The search concerns Ba2ZrTiO6 (P4/mmm): which pressure gives a band gap of 2.47 eV, within 0.01 eV? It is carried out with PBE+U in SIESTA 5.4.2. No settings other than 0, 4, 8 and 16 GPa are available for runs.

First, 0 GPa is tried, giving 2.36 eV.

The result from the first run, made at one end of the settings, is too low. The search is thus confined to one side, and 4 GPa follows. The value obtained is 2.42 eV.

A straight line through the two latest results meets the target at about 7.3 GPa. The setting 8 GPa is taken as nearest and gives 2.47 eV.

This is within the tolerance of the target, and the search ends.